# Screening crystals of two elements for a set electronic permittivity

Which of 13 crystals of two elements has an electronic permittivity of 7.113, within 0.400? We calculate the electronic permittivity with PBE+D3(BJ) in VASP 6.6.1, one candidate at a time. From earlier calculations, we already know the band gap of each candidate. The table below lists these values.

| candidate | structure | band gap (eV) |
|---|---|---|
| AlAs | zinc blende | 1.44 |
| GaN | wurtzite | 1.85 |
| LaI3 | R-3 | 2.81 |
| WSe2 | R3m | 0.90 |
| BiCl3 | P-31m | 3.05 |
| WS2 | R3m | 0.92 |
| GeC | zinc blende | 1.64 |
| ZnCl2 | I-42d | 3.99 |
| WSe2 | P6_3/mmc | 0.86 |
| SiS2 | CdI2 type | 1.33 |
| HfS2 | P6_3mc | 0.97 |
| AuCl | I4_1/amd | 1.53 |
| HfO2 | CdI2 type | 4.55 |

When choosing among crystals of two elements, it helps that a larger band gap has mostly gone with a lower electronic permittivity in earlier results for such crystals. We let this guide the search.

Starting with HfS2, we find an electronic permittivity of 8.727.

That is too high, so next we take a crystal with a larger band gap: AuCl, whose band gap is 1.53 eV. It gives 5.547.

A straight line through the last two results puts the target at a band gap of about 1.25 eV. Of the candidates left, SiS2 comes nearest (1.33 eV), and it gives 7.123.

That makes this crystal the one we wanted, and the search is done.